**Choice of the share of Mg replaced by Ca for a given band gap of MgTe2 (Pa-3)**

Calculations with PBE0@PBE in GPAW 26.7.0 are used to find at which share of Mg replaced by Ca the band gap of MgTe2 (Pa-3) comes to 3.267 eV, within 0.050 eV. The geometries used here come from a prior r2SCAN relaxation. Calculations can be done at 0, 25, 50, 75 and 100 % only.

First run: 50 %, giving 2.779 eV. This lies below the target. A second setting, 100 %, is tried to find the direction. The result is 3.359 eV.

Between 50 % and 100 % the result crosses the target. At 75 % it is 3.115 eV. The target of 3.267 eV lies between the results for 75 % and 100 %, which are neighbouring settings. Neither result is within the tolerance. The closest is 100 %, with 3.359 eV. A straight line between the two results reaches the target at about 91 %.